**Search among crystals of 5 elements for a given volume per atom**

Which of 16 crystals of 5 elements has a volume per atom of 20.8 Å³, within 0.7 Å³? The volume per atom is calculated with PBEsol in the unnamed code, one candidate at a time. The mean atomic mass of the candidates, known in advance, is listed below.

| candidate | structure | mean atomic mass (u) |
|---|---|---|
| Sr2CaMgCu4As4 | C2/m | 66.12 |
| CrWMoTeSe12 | P4 | 87.94 |
| AlGaIn2Cd2O8 | R3m | 48.51 |
| ZrHfTi2Pb4O12 | I4mm | 69.31 |
| Cu2HgSiSe3S | Cm | 78.09 |
| Li3AlGa2Se3S3 | Cm | 43.36 |
| BaCaGaRuO6 | F-43m | 44.42 |
| Hf2CoNiPt2Si4 | Cm | 97.71 |
| Sc3Al3Ga5BN12 | P31m | 30.97 |
| Cd2Cu4Sn2Te7S | Cm | 102.61 |
| KLaTaBiO6 | P4mm | 66.39 |
| Al3Ga4InSb6As2 | Pm | 84.69 |
| Ge3Sn3Te3SeS2 | Cm | 91.66 |
| ZnCuAgSnSe4 | I-4 | 83.92 |
| Y3Al2GaIn2N8 | Cm | 45.76 |
| CdAg2SnTe3S | P1 | 107.71 |

For crystals of 5 elements, earlier results link a higher mean atomic mass to a larger volume per atom in most cases. The choice of the next candidate follows this trend.

The first candidate is Al3Ga4InSb6As2, with a volume per atom of 27.9 Å³. The result is too high. A crystal with a lower mean atomic mass follows, KLaTaBiO6 at 66.39 u, and gives 15.6 Å³. The last two results, joined by a straight line, call for a mean atomic mass near 74.13 u. Among those left, Cu2HgSiSe3S (78.09 u) is closest. It gives 21.2 Å³. This crystal meets the target of 20.8 Å³ within the tolerance and is the one that was looked for.